The goal is to find, among 9 single layers, one with an effective hole mass of 0.17 mₑ ± 0.01 mₑ. Each candidate is calculated with WC in FLEUR MaX-R8.1. Structures come from an earlier relaxation with PBEsol.

The band gap of each candidate is known from earlier calculations:

\begin{tabular}{lr}
\hline
candidate & band gap (eV) \\
\hline
ScSbSe3 & 1.1 \\
SrBiS2F & 0.8 \\
HfS2 & 1.1 \\
W3Se2S4 & 1.9 \\
Sc2Te2Se & 0.6 \\
HfO2 & 4.9 \\
PbTe & 0.7 \\
HfSe2 & 0.4 \\
ScSbS3 & 1.3 \\
\hline
\end{tabular}

Among single layers, a larger band gap has mostly gone with a larger effective hole mass in earlier results. The search uses this to pick candidates.

Starting with PbTe, we obtain an effective hole mass of 0.44 mₑ. Above the target, so the search turns to a smaller band gap. HfSe2, at 0.4 eV, yields 0.16 mₑ. It is the crystal that was looked for, found after two runs.